# Screening crystals that contain magnesium for a given mean nearest-neighbour distance

We search 11 crystals that contain magnesium for a mean nearest-neighbour distance of 2.5634 Å, within 0.0400 Å, calculating one candidate after another with rev-vdW-DF2 as implemented in VASP 6.6.1.

For guidance, the table below gives the known mean atomic mass of every candidate.

| candidate | mean atomic mass (u) |
|---|---|
| Mg2CdSnO4 (Pm) | 43 |
| Mg3ICl5 (P31m) | 42 |
| MgSnSeS (P-6m2) | 64 |
| SrMgI4 (R-3m) | 103 |
| Mg3GeO4 (C2/m) | 26 |
| MgH2O2 (P-3m1) | 12 |
| Mg2Ga2Te2S3 (P-3m1) | 60 |
| MgCdO2 (P4/mmm) | 42 |
| MgGeO3 (P4mm) | 29 |
| MgZnI4 (P2/m) | 100 |
| MgPb2O3 (P4mm) | 81 |

Among crystals that contain magnesium, earlier results indicate that the mean atomic mass and the mean nearest-neighbour distance tend to rise together. This is used to guide the choice.

The first candidate is MgCdO2, with a mean nearest-neighbour distance of 2.1162 Å.

The last result is too low, which points to a crystal with a higher mean atomic mass. For Mg2Ga2Te2S3, with 60 u, we get 2.4482 Å.

A linear estimate from the last two results points to a mean atomic mass near 66 u. The nearest remaining candidate is MgSnSeS, at 64 u, which yields 2.5619 Å.

That makes it the crystal the search was after, and it ends after three runs.